### Target substitution energy in cadmium-doped crystals: candidate search

Search among 10 cadmium-doped crystals for a substitution energy of 0.69 eV, within 0.10 eV. Method: SevenNet-l3i5 in SevenNet, one candidate per run.

Previously calculated changes in volume per atom of the candidates are as follows.

| candidate | crystal structure | defect | change in volume (%) |
|---|---|---|---|
| ZnGeO3 | Pnma | Cd-doped, cell of 40 atoms | 1.582 |
| InAlN2 | P3m1 | Cd-doped, cell of 32 atoms | 2.710 |
| Cr4AlGaC2 | P-6m2 | Cd-doped, cell of 32 atoms | 1.417 |
| Al2GaInO6 | R3 | Cd-doped, cell of 40 atoms | 1.963 |
| AlInO2 | P6_3/mmc | Cd-doped, cell of 32 atoms | −0.310 |
| NaFeAs | P4/nmm | Cd-doped, cell of 24 atoms | 0.543 |
| AlGa2In3P6 | C2 | Cd-doped, cell of 36 atoms | −0.126 |
| Al2GaN3 | P3m1 | Cd-doped, cell of 48 atoms | 2.166 |
| Ga2Se3 | Cc | Cd-doped, cell of 50 atoms | 0.630 |
| LiAlS2 | P3m1 | Cd-doped, cell of 36 atoms | 0.908 |

Earlier results for cadmium-doped crystals show that those with a larger change in volume per atom mostly have a higher substitution energy. This guides the choice of candidates.

Cd-doped Al2GaN3 is calculated first: 5.49 eV. Above target. Cd-doped AlInO2, whose change in volume per atom is smaller at −0.310 %, gives −0.08 eV. By a linear estimate from the last two results, the target lies at about 0.032 % in change in volume per atom. Next is Cd-doped AlGa2In3P6 (−0.126 %): 0.53 eV. Below target. Cd-doped NaFeAs, whose change in volume per atom is larger at 0.543 %, gives 0.68 eV. This is the crystal that was sought. The search ends.